**Picking one of the crystals that contain mercury by its density**

The target is a density of 8.62 g/cm³, with a tolerance of 0.20 g/cm³. There are 16 crystals that contain mercury to choose from. We calculate them one at a time, with PBE in VASP.

Before starting, look at the mean atomic mass. The table gives it for all candidates.

```
candidate    structure  mean atomic mass (u)
CdHg3Se4          Amm2                   129
CdHg2Se3          P3m1                   125
Na2Hg         P6_3/mmc                    82
Hg2Ge3           Pm-3m                   124
HgSe       zinc blende                   140
Cd2HgTe3          P3m1                   135
CdHg2Te3        I4/mmm                   149
HgPtSeF3            P1                    89
HgSe2             R-3m                   120
Cd5HgS6           P3m1                    80
Hg6H              Cmmm                   172
Li4HgS3           P3m1                    41
Cd2HgSe3            P1                   110
TbHgB4            P2/m                    67
Cd3HgTe4         I-42m                   131
Cd3Hg2S5         I-4m2                    90
```

We can use earlier results for crystals that contain mercury. In these, a higher mean atomic mass usually comes with a higher density. So the mean atomic mass helps us choose. The search starts at Cd2HgSe3. There the density is 6.07 g/cm³. The result is below what we want. We turn to CdHg2Te3, which has a higher mean atomic mass of 149 u. Its calculation gives 8.57 g/cm³. This crystal fits. The search is over.